# Tuning the mean nearest-neighbour distance of Mg3Cu3As4 (P-43m) through the biaxial strain in the (001) plane

The aim of this part of the work was to locate the biaxial strain in the (001) plane for which the mean nearest-neighbour distance of Mg3Cu3As4 (P-43m) equals 2.5240 Å within a tolerance of 0.0010 Å. The calculations were carried out with PET-OMat-S in UPET. Since runs are possible only at 0, +1, +2 and +3 %, the answer is restricted to these values.

Starting at 0 %, we obtain 2.5187 Å. It is known that stretching a crystal usually moves its atoms apart. As the current result was too low, this pointed to +2 % as the next setting, and the run there gave 2.5312 Å. From a linear estimate through the previous two runs, the target should lie at about +0.8 %. The closest setting that can be used is +1 %, and it gives 2.5246 Å. This is close enough to the target of 2.5240 Å to fall within the tolerance, which ended the search.